Which strain along [111] under uniaxial stress brings TiN (rock salt) to the desired volume per atom

The question was at which strain along [111] under uniaxial stress the volume per atom of TiN (rock salt) comes to 9.60 Å³, within 0.01 Å³. I answered it by calculations with PET-MAD-S 1.6 in UPET. As it stands, we can compute results at -0.75, 0, +0.75 and +1.5 % and at no other settings.

The starting point was 0 %, where the result was 9.54 Å³.

With the result too low, I relied on the fact that stretching a crystal usually gives it more volume. That points towards +0.75 %, which gave 9.57 Å³.

Drawing a straight line through the last two results, one arrives at about +1.50 %. The closest setting available is +1.5 %, and it gave 9.60 Å³.

As this is within the tolerance, no further runs were needed. The search took three runs in total.